For HfSeS (P3m1), the biaxial strain in the (0001) plane is to be found at which the volume per atom equals 23.250 Å³ within 0.040 Å³. To this end, a series of calculations is performed in GPAW with PBE+D3(BJ). Runs were possible at -1, -0.5, 0, +0.5 and +1 % only, and the discussion below is confined to these settings.

Beginning at +0.5 %, the first run returns 23.046 Å³. At +1 %, the calculation gives 23.227 Å³. This setting was selected because the preceding value was too low and because stretching a crystal usually gives it more volume. This is sufficiently close to the target value of 23.250 Å³, and the search ends here.